# Finding the pressure that gives AlGaIn2As4 (P3m1) the mean nearest-neighbour distance I want

Which pressure brings the mean nearest-neighbour distance of AlGaIn2As4 (P3m1) to 2.46 Å, within 0.01 Å, can be answered with MACE-MPA-0 calculations in MACE, and that is what was done here. Keep in mind that the available settings are limited to 0, 1.5, 3 and 6 GPa.

The search begins at 0 GPa, which gives 2.53 Å. The value so far is too high, and since pressure usually brings the atoms closer together, the next setting to try is 3 GPa, which gives 2.49 Å.

Following a linear estimate based on the last two runs, the target lies near 5.3 GPa. The nearest available choice, 6 GPa, gives 2.46 Å. The result is within the tolerance, which ends the search after three runs.